Runs with r2SCAN in GPAW 26.7.0 are used to find the biaxial strain in the (001) plane at which In2SiGeO7 (Cm) reaches a mean nearest-neighbour distance of 1.7652 Å. A deviation of up to 0.0005 Å is accepted. Calculations are available only at -1.5, 0, +1.5 and +3 %.

Run 1 is at 0 % and gives 1.7618 Å. A result that is too low calls for a change of setting. The change is chosen because stretching a crystal usually moves its atoms apart. +1.5 % is taken next. It yields 1.7650 Å. The tolerance is met. The search took two runs in total.